At what biaxial strain in the (100) plane does the band gap of CsP2H5O8 (P-1) reach 7.680 eV, within 0.004 eV? This is determined by calculations with HSE06 in VASP. The structures used were those relaxed previously with r2SCAN, a separate method. Only the settings -1.5, 0, +1.5 and +3 % are available for runs.

Starting at +1.5 %, the result is 7.632 eV.

As the value is below the target and one run cannot show the direction, the next run is at 0 %. The result is 7.657 eV.

A linear estimate through the two latest runs gives about -1.4 %. The run at the nearest setting, -1.5 %, yields 7.678 eV.

This is within the tolerance, and the search ends here.

The runs described above are tabulated here in chronological order.

```
strain (%)  band gap (eV)
1.5                 7.632
0                   7.657
-1.5                7.678
```